**Search among crystals that contain magnesium for a target formation energy**

Of 10 crystals that contain magnesium, which reaches a formation energy of -1.739 eV/atom, within 0.060 eV/atom? Calculations with PET-MAD-S 1.6 in UPET answer this, one candidate at a time.

For each candidate, the mean nearest-neighbour distance from earlier calculations is:

| candidate | structure | mean nearest-neighbour distance (Å) |
|---|---|---|
| Mg2NF | P-3m1 | 2.184 |
| BaYMg4 | P-6m2 | 3.284 |
| MgF2 | rutile | 1.976 |
| MgZrAlIr | F-43m | 2.793 |
| CaMgHN | I-4m2 | 2.248 |
| MgCdS2 | P3m1 | 2.477 |
| MgBe4Se4S | Imm2 | 2.246 |
| Mg2CdC3N6 | C2/m | 1.483 |
| Mg2CdBi2 | P-3m1 | 2.983 |
| Mg2Pb3SeS4 | Imm2 | 2.749 |

Earlier results for crystals that contain magnesium show that a larger mean nearest-neighbour distance mostly goes with a higher formation energy. This guides the choice of candidates. BaYMg4 is calculated first and gives -0.080 eV/atom. Too high. Next is a crystal with a smaller mean nearest-neighbour distance: MgCdS2, at 2.477 Å. It gives -1.250 eV/atom. Following a linear estimate, the target should lie at a mean nearest-neighbour distance of about 2.140 Å. No remaining crystal is closer to this than Mg2NF, at 2.184 Å. Its result is -1.769 eV/atom. The result is within the tolerance. This crystal is the one sought, found after three runs.